The question addressed here is which of 16 crystals of four elements has a maximum zone-centre phonon frequency without LO shift of 701.12 cm⁻¹, within 20.00 cm⁻¹. The maximum zone-centre phonon frequency without LO shift is calculated for one candidate at a time with PBEsol in the unnamed code.

The bulk moduli of the candidates are known from previous calculations and are given below.

```
candidate            bulk modulus (GPa)
NbWSi2C4 (P3m1)                   222.0
Al2Ga2SbP3 (Amm2)                  73.8
In4I2BrCl (Cm)                     20.7
Ag2HgSiTe4 (I-42m)                 48.4
GeSnSeS (R3m)                      48.9
HfGe2SnO8 (I-4)                   210.1
TiAlWC (P-3m1)                    172.7
LiIn2AgTe4 (I-4)                   33.4
Ti3Al2RuN2 (P3m1)                 163.2
NaLiAl2Se4 (C222_1)                26.9
Li5HfAs2N (P4/mmm)                 68.2
ZrHfSiB (P4/mmm)                  142.5
WMoSiN (Pmm2)                     269.9
ZnHgSeS (Pmm2)                     62.9
LaPt2SiGe (Pmm2)                  149.8
Ti3VCN3 (P4mm)                    299.2
```

Prior results for crystals of four elements suggest that the maximum zone-centre phonon frequency without LO shift is mostly higher where the bulk modulus is higher, and the search makes use of this relation. For Ag2HgSiTe4, the first candidate, the maximum zone-centre phonon frequency without LO shift is found to be 339.24 cm⁻¹. As the result is too low, HfGe2SnO8 is chosen next, its bulk modulus of 210.1 GPa being higher. It produces 766.15 cm⁻¹. According to a straight line through the two most recent results, the target corresponds to a bulk modulus of about 185.5 GPa. The candidate closest to this value is TiAlWC, with 172.7 GPa, and it produces 689.96 cm⁻¹. Accordingly, this is the crystal sought, and no further candidates need to be examined.